Which of 12 crystals of three elements has a degree of spin polarisation near the Fermi level of 62.76 %, within 3.00 %? Calculations with PW91 in SIESTA 5.4.2 are run for one candidate at a time.

The table below lists the volume per atom for each candidate. These values come from earlier calculations.

```json
[
  {"candidate": "Co2NiIr", "structure": "Pmmm", "volume per atom (Å³)": 11.97},
  {"candidate": "Ba2CuSe3", "structure": "P-6", "volume per atom (Å³)": 40.16},
  {"candidate": "Mn2PI", "structure": "P-6m2", "volume per atom (Å³)": 20.83},
  {"candidate": "CoAg2Sn", "structure": "Pmm2", "volume per atom (Å³)": 17.68},
  {"candidate": "InCoO3", "structure": "P6_3/mmc", "volume per atom (Å³)": 11.55},
  {"candidate": "MnInO3", "structure": "P6_3/mmc", "volume per atom (Å³)": 12.14},
  {"candidate": "Fe2TeSe", "structure": "P-3m1", "volume per atom (Å³)": 18.44},
  {"candidate": "TaCrN2", "structure": "Imm2", "volume per atom (Å³)": 9.75},
  {"candidate": "MnNiSb", "structure": "half-Heusler", "volume per atom (Å³)": 17.38},
  {"candidate": "InFeO3", "structure": "P6_3/mmc", "volume per atom (Å³)": 12.29},
  {"candidate": "TaVO4", "structure": "Cmmm", "volume per atom (Å³)": 11.23},
  {"candidate": "NbRuO4", "structure": "Cmmm", "volume per atom (Å³)": 11.47}
]
```

Among crystals of three elements, a larger volume per atom mostly goes with a smaller value of the degree of spin polarisation near the Fermi level, according to earlier results. The search uses this relation. The first candidate is MnInO3. Its degree of spin polarisation near the Fermi level comes out as 84.87 %. The target lies below this value. The next crystal should have a larger volume per atom, and Fe2TeSe, at 18.44 Å³, is chosen. Its result is 50.34 %. The last two results define a straight line that meets the target at a volume per atom near 16.17 Å³. The candidate MnNiSb, with 17.38 Å³, comes closest. The calculation gives 84.44 %. Since the result is too high, a candidate with a larger volume per atom is chosen. CoAg2Sn has a volume per atom of 17.68 Å³ and gives 60.73 %. This is the crystal that was looked for. No further candidate needs to be examined.